## Finding the share of Ca replaced by Li that gives Ca (fcc) a chosen mean nearest-neighbour distance

The question is which share of Ca replaced by Li brings the mean nearest-neighbour distance of Ca (fcc) to 3.23 Å, within 0.06 Å. Calculations with PBEsol in Quantum ESPRESSO 7.5 answer it. The set of possible settings is limited to 0, 25, 50, 75 and 100 %.

At 50 %, the first result is 3.41 Å.

The result lies above the target. With one point, the trend is unknown. The next run, at 0 %, gives 3.86 Å.

The linear estimate from the last two runs is about 70 %. The closest setting on offer is 75 %. The result is 3.35 Å.

A straight line through the last two results points to roughly 93 %. The next run uses 100 %, the nearest setting. It yields 3.06 Å.

The results for 75 % and 100 % straddle 3.23 Å. These settings are neighbours. Neither result is close enough. 75 % gives the nearest value, 3.35 Å. A straight line between the two results meets the target near 85 %.